# Target in-plane stress of HfSiO4 (R-3m) via control of biaxial strain in the (0001) plane

The question is at which biaxial strain in the (0001) plane the in-plane stress of HfSiO4 (R-3m) equals 0.9 GPa, to within 0.2 GPa. It is answered by PET-MAD-S 1.6 calculations carried out in UPET 0.3.1. Runs are available only at the following settings: -1.5, -0.75, +0.75 and +1.5 %.

Starting at -0.75 %, the result is -0.9 GPa. Because more stretching needs more tensile stress, and the value obtained so far is too low, the search moves to +0.75 %. This run gives 1.0 GPa. This meets the target within the tolerance, which concludes the search. An interpolated estimate for reaching exactly 0.9 GPa is +0.671 %.